Finding a crystal with a chosen effective hole mass among crystals that contain scandium

Which of 8 crystals that contain scandium has an effective hole mass of 1.648 mₑ, within 0.050 mₑ? We calculate the effective hole mass for one candidate at a time. Each run uses TPSS in VASP 6.6.1. Before these calculations, all structures were relaxed with PBE.

For each candidate, the minimum direct gap is already known from previous calculations. The table collects them.

```
candidate  structure  minimum direct gap (eV)
Sc2ZrHfO7     Cmc2_1                      3.3
ScTaPb2S6       C2/m                      0.8
ScGaIn2O6         R3                      2.5
ScAl2GaO6         R3                      4.6
Sc2InN3        P-3m1                      2.2
ScAl3O6        P-3m1                      4.2
ScAlGa2N4       P4mm                      0.9
ScAlN2          R-3m                      2.6
```

We know something about crystals that contain scandium from earlier results. Their minimum direct gap and effective hole mass mostly rise together. So a candidate with a larger minimum direct gap likely has a larger effective hole mass.

The first calculation is for Sc2InN3. It gives 0.408 mₑ.

The result is below the target. The next candidate should have a larger minimum direct gap. We take ScAl2GaO6, whose minimum direct gap is 4.6 eV. It gives 1.671 mₑ.

The result is close enough to the target. This crystal is the answer.